The goal is a surface energy of 0.707 J/m², within 0.100 J/m². The candidates are 13 films with (11-20) faces. We calculate them one after the other with PBEsol, using VASP. Here is the mean nearest-neighbour distance for each candidate, taken from earlier calculations.

```
candidate	crystal structure	film	mean nearest-neighbour distance (Å)
Ga3In2SbAs4(11-20)	R3m	4.2 Å	2.468
Cu3Au(11-20)	R-3m	4.0 Å	2.475
AlGaIn3As5(11-20)	R3m	8.4 Å	2.515
NiTe2(11-20)	CdI2 type	9.6 Å	2.473
AlGa3InP5(11-20)	R3m	5.9 Å	2.356
GaN(11-20)	R-3m	9.4 Å	1.691
CoNiPt2Si2(11-20)	R3m	7.7 Å	2.276
MoSi3C4(11-20)	P3m1	7.7 Å	1.854
ZrTiN2(11-20)	R-3m	6.2 Å	2.038
AlGaPN(11-20)	P3m1	6.9 Å	1.980
SrMgCuSb2(11-20)	P3m1	8.9 Å	2.751
ScTaC2(11-20)	R-3m	7.9 Å	2.155
CdS(11-20)	wurtzite	10.3 Å	2.484
```

We use a trend from earlier results. In films with (11-20) faces, a larger mean nearest-neighbour distance usually comes with a lower surface energy.

For SrMgCuSb2(11-20), the first candidate, the surface energy is 0.554 J/m². The result is too low, so we go to a smaller mean nearest-neighbour distance. The next candidate is AlGaIn3As5(11-20) (mean nearest-neighbour distance 2.515 Å). We get 0.562 J/m². This is too low. So we pick a crystal with a smaller mean nearest-neighbour distance: NiTe2(11-20), with 2.473 Å. It gives 0.719 J/m². The search ends here, after three runs. This is the crystal we looked for.